## Which biaxial strain in its plane gives Si2AsP (single layer) the minimum direct gap we want

The task is to find the biaxial strain in its plane at which Si2AsP (single layer) has a minimum direct gap of 1.820 eV, within 0.007 eV. I use revTPSS calculations in VASP for it. I relaxed the crystal structures beforehand with PBE, a different method from the one behind these values. I can run the calculations at 0, +1, +2 and +4 % and at no other settings.

The first result, at +4 %, is 1.528 eV. A value below the target came from the very first run, which used an extreme setting. Only the settings on the opposite side are left, and +2 % is tried next, giving 1.711 eV.

A straight line through the last two results points to about +0.8 %. I run +1 %, the closest setting available, and it gives 1.804 eV. The value moves toward the target without reaching it, so I go on to 0 % and get 1.839 eV. Although 1.820 eV falls between the results for the neighbouring settings 0 % and +1 %, neither of them comes within the tolerance, so the search ends without a match. Of the two, +1 % comes closest with 1.804 eV, and interpolating linearly between them puts the target near +0.5 %.